The task is to find the strain along [100] under uniaxial stress at which SrCaRu2O6 (I-42m) has a mean nearest-neighbour distance of 2.0979 Å, to within 0.0002 Å. The calculations use PBE in VASP 6.6.1. The runs were limited to -3, -1.5, 0, +1.5 and +3 %, and any answer has to be chosen from among these settings.

The first run, at 0 %, gives 2.0974 Å.

Because stretching a crystal usually moves its atoms apart, a result that is too low tells us which side to search on. The next run uses +1.5 % and gives 2.0982 Å.

No available setting meets the target. Of the neighbouring settings 0 % and +1.5 %, whose results bracket 2.0979 Å, neither is close enough, and +1.5 % comes nearest with 2.0982 Å. Linear interpolation between them puts the target at about +0.9 %.